# Finding the thickness of a film with (001) faces that gives Mg2ZnO3 (Immm) a chosen band gap

The band gap of Mg2ZnO3 (Immm) is to be brought to 1.91 eV, within 0.04 eV, by a suitable choice of thickness of a film with (001) faces. The calculations use r2SCAN in the unnamed plane-wave code. The calculations start from structures that had been relaxed beforehand with PBE. Only the settings 4.5, 9.1, 13.6 and 18.2 Å are available for runs.

Starting at 4.5 Å, the calculation gives 0.90 eV. The first run used a setting at one end of the available range, and its result was too low. Only settings on one side of it remain, so the next run uses 13.6 Å, which gives 1.98 eV.

Between 4.5 Å and 13.6 Å the value passes the target, so 9.1 Å is tried next and gives 1.89 eV. Since this falls within the tolerance, the search is complete after three runs.